# Which pressure gives WMo (Cmme) the wanted lattice parameter a

The task is to find the pressure that gives WMo (Cmme) a lattice parameter a of 3.1424 Å within 0.0020 Å. Each run is a vdW-DF-cx calculation in SIESTA. Calculations can only be done at 0, 3, 6 and 12 GPa.

A first calculation at 0 GPa returns 3.1524 Å. So far the value is too high. The next setting follows from the fact that pressure usually shortens the lattice parameters, which points to 6 GPa. Its result is 3.1332 Å. A linear estimate from the last two points puts the target near 3.1 GPa. The closest setting that can be run is 3 GPa, and it gives 3.1425 Å. That is within the tolerance, so the search stops here.